**Search among gold-doped crystals for a specified maximum gap near the Fermi level**

The aim was to find which of 13 gold-doped crystals has a maximum gap near the Fermi level of 0.528 eV to within 0.070 eV. Candidates were calculated one after another with Quantum ESPRESSO at the PBEsol level.

Earlier calculations provide the distance to the site's neighbours for every candidate. These values are given below.

```
candidate   crystal structure                                                                defect  mean distance to neighbours (Å)
CdS                       R3m  Au-doped, −0.75% biaxial strain in the (111) plane, cell of 32 atoms                           2.4505
Cd3HgS4                 P-43m                                            Au-doped, cell of 32 atoms                           2.4436
ZnPdP4                     Pc                                            Au-doped, cell of 24 atoms                           2.5842
CdTe                    I-4m2  Au-doped, +0.75% biaxial strain in the (001) plane, cell of 32 atoms                           2.7142
Mg2TiGeO6                  R3                                            Au-doped, cell of 40 atoms                           2.2571
Cd2HgS3                 I-4m2                                            Au-doped, cell of 30 atoms                           2.4493
Zn2Cd4Se5S               P3m1                                            Au-doped, cell of 36 atoms                           2.5740
ScZnInO4                  R3m                                            Au-doped, cell of 28 atoms                           2.2155
NiCO3                    R-3c                                            Au-doped, cell of 40 atoms                           2.2652
Al2CdS4                   I-4                                            Au-doped, cell of 35 atoms                           2.4457
Rb2MgF4                I4/mmm                                            Au-doped, cell of 35 atoms                           2.2438
ZnSnO3                    R3c                                            Au-doped, cell of 40 atoms                           2.1842
TiZnO3                    R3c                                            Au-doped, cell of 40 atoms                           2.2836
```

Candidates were selected with the help of earlier results for gold-doped crystals, which show that a larger distance to the site's neighbours mostly coincides with a smaller maximum gap near the Fermi level.

The calculation for Au-doped Al2CdS4, chosen as the first candidate, yielded 1.968 eV. As the value was too high, Au-doped ZnPdP4 was taken next because of its larger distance to the site's neighbours of 2.5842 Å. A value of 0.546 eV was obtained. With this value, the crystal sought was found, and no further candidates were examined.